Crystals of three elements screened by maximum zone-centre phonon frequency without LO shift

Which of 9 crystals of three elements has a maximum zone-centre phonon frequency without LO shift of 368 cm⁻¹, within 9 cm⁻¹? We calculate the maximum zone-centre phonon frequency without LO shift with MACE-MPA-0 in MACE 0.3.16, one candidate at a time.

The mean nearest-neighbour distance of each candidate is known from earlier calculations and is listed in the table below.

| candidate | mean nearest-neighbour distance (Å) |
|---|---|
| P2TeO2 (I4/mmm) | 2.278 |
| AlInBi2 (R-3m) | 3.016 |
| Sr2WO4 (I4/mmm) | 2.156 |
| HfNb3S8 (Cmmm) | 2.446 |
| TaCo6W (P-6m2) | 2.497 |
| MnAl2Ag (P4/mmm) | 2.637 |
| Al2Ni3Cu (P-6m2) | 2.396 |
| SrCaO2 (P-3m1) | 2.509 |
| Ti2Al5Ru (P4/mmm) | 2.699 |

Among crystals of three elements, a larger mean nearest-neighbour distance has mostly gone with a lower maximum zone-centre phonon frequency without LO shift in earlier results. This guides which candidate to try next. The search begins with TaCo6W, for which the maximum zone-centre phonon frequency without LO shift is 266 cm⁻¹. The result is too low. Going to a smaller mean nearest-neighbour distance leads us to P2TeO2 (mean nearest-neighbour distance 2.278 Å), with a result of 380 cm⁻¹. From a straight line through the two most recent results, the target corresponds to a mean nearest-neighbour distance of about 2.301 Å. The closest remaining crystal is Al2Ni3Cu (2.396 Å), with a result of 368 cm⁻¹. This crystal therefore meets the target of 368 cm⁻¹, and the search is complete.